### Effect of biaxial strain in the (001) plane on the density of Al4Ni2IrRu (Pmm2)

The biaxial strain in the (001) plane is varied until the calculated density of Al4Ni2IrRu (Pmm2) comes within 0.010 g/cm³ of 8.405 g/cm³. All runs use PBEsol in VASP 6.6.1. The setting can take only the values 0, +0.75, +1.5 and +2.25 %, and no others are available for calculation.

The search begins at 0 %, where the result is 8.560 g/cm³.

At this stage the result was too high. It is known that stretching a crystal usually lowers its density. Accordingly, the search moved to +0.75 %, where the calculated value was 8.481 g/cm³.

A linear estimate from the last two runs places the target near +1.47 %. The closest available setting is +1.5 %, which gives 8.405 g/cm³.

This result lies within the tolerance, and the search ended.